Tuning the lattice parameter c of Mg2SeS (P3m1) by pressure

The aim was to find the pressure that brings the lattice parameter c of Mg2SeS (P3m1) to 6.422 Å, within 0.010 Å. I calculated it with PBE in Quantum ESPRESSO 7.5. The answer has to come from runs at 0, 2, 4 and 6 GPa, as I cannot run at any other setting.

A first calculation at 0 GPa gives 6.684 Å. The current value is too high. From physics, pressure usually shortens the lattice parameters. The next setting is therefore 2 GPa, and there the value is 6.590 Å. A straight line through the last two runs reaches the target at about 5.6 GPa. The nearest setting available is 6 GPa, which gives 6.421 Å. I accepted this value, since it lies within the tolerance, and made no further runs.

The table below lists all runs described above, in the order in which I made them.

| pressure (GPa) | c (Å) |
|---|---|
| 0 | 6.684 |
| 2 | 6.590 |
| 6 | 6.421 |